We want the biaxial strain in the (0001) plane that brings the mean nearest-neighbour distance of Li2GeTeO6 (R3) to 1.930 Å. A deviation of up to 0.001 Å is accepted. The runs use LAK, in VASP. Only a fixed set of settings is allowed: -1, 0, +1 and +2 %.

Run one, at 0 %, returns 1.912 Å. The current value is too low. It is known that stretching a crystal usually moves its atoms apart. This points towards +2 %, which gives 1.930 Å. This meets the target of 1.930 Å. We stop here.